The pressure is sought at which the shortest interatomic distance of HgO (zinc blende) comes to 2.158 Å, within 0.008 Å. The shortest interatomic distance is calculated with PBEsol in the unnamed code. Given: calculations can be carried out at -2, -1, 0, 0.9, 2.1, 4.5, 9, 15, 22.5 and 30 GPa and at no intermediate or further setting.

First run, at 22.5 GPa: 2.133 Å.

The value so far is too low. Since pressure usually brings the atoms closer together, the next setting is 15 GPa, on the side this indicates. It gives 2.163 Å.

2.163 Å at 15 GPa is within the tolerance. Search finished after two runs.